**Tuning the density of SiGe9 (R3m) through the biaxial strain in the (0001) plane**

Which biaxial strain in the (0001) plane brings the density of SiGe9 (R3m) to 5.22 g/cm³, within 0.01 g/cm³? PET-OMAD-S calculations in UPET 0.3.1 give the answer. Calculations can be done at -3.6, -2.4, -1.2 and 0 % and at no other settings.

The first run, at 0 %, gives 5.04 g/cm³. Stretching a crystal usually lowers its density. With the current value too low, the next setting is -2.4 %, which yields 5.23 g/cm³.

This meets the target of 5.22 g/cm³ within tolerance, and no further runs are needed. By interpolation between runs, the value 5.22 g/cm³ falls at about -2.27 %.